To locate the biaxial strain in the (0001) plane giving a volume per atom of 21.38 Å³ (within 0.04 Å³) for WMoTe2Se2 (P-6m2), a series of PBE+D3(BJ) calculations was run in the unnamed plane-wave code. The grid of settings comprised -2.25, -1.5, -0.75 and 0 % only.

The initial setting was 0 %, giving 21.88 Å³. The result was too high. It is known that stretching a crystal usually gives it more volume. The search therefore moved to -1.5 %, and this run gave 21.37 Å³.

This was within the tolerance, and the search ended. Interpolation between the runs placed exactly 21.38 Å³ at about -1.471 %.